The aim is to find the share of Sb replaced by As at which GaAlSb2 (P3m1) has a volume per atom of 26.0 Å³ to within 0.3 Å³, using PET-MAD-S 1.6 in UPET. We can carry out calculations at 0, 25, 50, 75 and 100 %, and at no other settings.

The run at 0 % comes out at 29.2 Å³. Starting from an extreme setting gave a value above the target. That leaves only the settings on one side, and 50 % comes next, at 25.9 Å³. Close enough to 26.0 Å³, so the search is complete.